The aim is to find the biaxial strain in the (001) plane at which ZrZnAgC2 (I-4m2) has a volume per atom of 18.9 Å³, within 0.1 Å³. The volume per atom is calculated with revPBE in GPAW. The available settings are limited to -2.4, -1.6, -0.8 and 0 %.

A first calculation at 0 % gives 19.5 Å³. The value so far is too high. Since stretching a crystal usually gives it more volume, the next setting is -0.8 %, which gives 19.3 Å³. A linear estimate from the last two runs places the target near -2.40 %. The closest setting that can be run is -2.4 %, and it gives 18.9 Å³. This run is within the tolerance, and the search concludes after three runs.